The aim is to find, among 12 crystals that contain molybdenum, a crystal with a transverse speed of sound of 3.13 km/s, allowing 0.05 km/s. Calculations with PET-OMat-S in UPET are done for one candidate after another. Each candidate's volume per atom is known from earlier calculations. These values are shown below.

```
candidate       structure  volume per atom (Å³)
Ta2MoC3             P-3m1                 10.96
Ta2Mo2Si7Ge          Imm2                 14.37
AlMo2              I4/mmm                 15.59
Mo3SiC4             P-43m                 12.34
TaW2MoP4             Amm2                 14.91
AgMo3          Cu3Au type                 15.90
Ti4MoAs4C            P3m1                 15.51
MoN             NiAs type                 10.04
Co5RhMo2             Amm2                 12.01
VAlMo                I4mm                 14.95
IrMoSi       half-Heusler                 16.73
Ta4WMo3N8            C2/m                 10.48
```

Within crystals that contain molybdenum, earlier results link a larger volume per atom to a lower transverse speed of sound in most cases, which offers a guide for the search.

A first calculation on AgMo3 yields 2.83 km/s. Being below the target, this result leads us to Ta2Mo2Si7Ge, which has a smaller volume per atom of 14.37 Å³. The calculation returns 4.21 km/s. A straight line through the last two results puts the target at a volume per atom of about 15.57 Å³. Among the remaining candidates, AlMo2 comes nearest, at 15.59 Å³, and it gives 3.11 km/s. Since this result falls within the tolerance, this is the crystal that was sought, found after three runs.